**Finding the biaxial strain in the (111) plane that gives CdTe (zinc blende) a set volume per atom**

We want the biaxial strain in the (111) plane at which the volume per atom of CdTe (zinc blende) reaches 35.03 Å³, within 0.06 Å³. PBEsol calculations in GPAW answer this. We can run the calculation only at 0, +1, +2 and +3 %.

The first run, at 0 %, gives 33.86 Å³.

Here stretching a crystal usually gives it more volume. Our result is too low, so +2 % is the sensible next step. It yields 34.66 Å³.

A straight line through the last two runs reaches the target at about +2.9 %. The nearest available setting is +3 %. It gives 35.06 Å³.

This is close enough. We end the search here.